# Finding the biaxial strain in the (001) plane that gives VRu (CsCl type) a chosen in-plane stress

This section looks for the biaxial strain in the (001) plane at which the in-plane stress of VRu (CsCl type) comes to 2.90 GPa (to within 0.50 GPa). The calculations use r2SCAN in VASP. Runs are possible at -2, -1, +1 and +2 % and at no other settings.

The first run, at −2 %, gives −4.76 GPa.

The current value is too low. It is known that more stretching needs more tensile stress, so the appropriate next step is −1 %, for which the value is −3.17 GPa.

From the last two runs, a linear estimate places the target near +2.8 %. The run at +2 %, the nearest available, yields 5.30 GPa.

Drawing a straight line through the last two results, we expect the target at about +1.1 %. The nearest setting we can use is +1 %. It gives 3.00 GPa.

Since this is close enough to 2.90 GPa, the search ends at this point.